Search among crystals with the rutile structure for a target band gap

From a set of 10 crystals with the rutile structure, a crystal with a band gap of 1.50 eV, allowing a deviation of 0.20 eV, is to be found. Each candidate is calculated individually in GPAW at the revPBE level. Relaxed structures from PBEsol served as input for the calculations reported here. The mean atomic mass of each candidate is already known and is listed in the following table.

| candidate | mean atomic mass (u) |
|---|---|
| HfO2 | 70.16 |
| NiF2 | 32.23 |
| SiO2 | 20.03 |
| Hf2N | 123.66 |
| NbO2 | 41.63 |
| Ti2N | 36.58 |
| W2N | 127.23 |
| IrO2 | 74.74 |
| CaH2 | 14.03 |
| GeO2 | 34.88 |

Among crystals with the rutile structure, earlier results show that the band gap is mostly smaller where the mean atomic mass is higher. The candidates are chosen with this in mind.

The calculation of CaH2 is carried out first and gives 2.94 eV. This result is above the target, so a crystal with a higher mean atomic mass is taken next: NbO2, whose mean atomic mass is 41.63 u. It gives 0.00 eV. From the last two results, a linear estimate points to a mean atomic mass of roughly 27.55 u. Among those left, NiF2 is closest with 32.23 u. It returns 1.43 eV. The target is thereby met within the tolerance, and this crystal is taken as the one looked for.